Solution: choosing the biaxial strain in the (001) plane that gives VC (rock salt) its wanted strain normal to the plane

Problem: at which biaxial strain in the (001) plane does the strain normal to the plane of VC (rock salt) reach −0.4 %, within 0.1 %? Calculations with r2SCAN in GPAW answer this. At settings other than -2, -1, +1 and +2 %, no runs are possible.

A first calculation at −2 % yields 0.9 %. The value so far is too high. Since a crystal that is stretched in a plane usually gets thinner across it, the next setting is −1 %, which gives 0.4 %. Drawing a straight line through the last two results puts the target at about +0.6 %, so +1 % is run next and gives −0.4 %. The search therefore ends here, after three runs, with a result close enough to −0.4 %.